We calculate the density of states near the Fermi level of 13 crystals that contain tungsten one by one with r2SCAN in the unnamed plane-wave code until one lands within 0.1 states/eV per atom of 0.9 states/eV per atom.

Below, the table shows the mean atomic mass already available for all candidates.

| candidate | mean atomic mass (u) |
|---|---|
| TaWSiC (Pmm2) | 101.2 |
| ZrWN (P4/nmm) | 96.4 |
| Ta3Ru2W (P4/mmm) | 154.8 |
| TaNb2WC2 (P3m1) | 95.8 |
| ZrTi2WSi4 (I-4m2) | 60.4 |
| Ta3W2 (I4/mmm) | 182.1 |
| CrWAsO (P4/nmm) | 81.7 |
| TaWCN (P-6m2) | 97.7 |
| Ta5W4Mo (P4/mmm) | 173.6 |
| WMoN (R3m) | 97.9 |
| NaWO3 (cubic perovskite) | 51.0 |
| TaNb2W5 (I4/mmm) | 160.7 |
| TaW2Mo2C5 (P3m1) | 80.1 |

For crystals that contain tungsten, earlier results link a higher mean atomic mass to a higher density of states near the Fermi level in most cases, and the search follows this trend.

The first candidate is NaWO3, with a density of states near the Fermi level of 0.2 states/eV per atom.

To raise the value, we pick a crystal with a higher mean atomic mass, Ta3W2 at 182.1 u. It gives 0.8 states/eV per atom.

That value meets the target, which identifies this crystal and ends the search.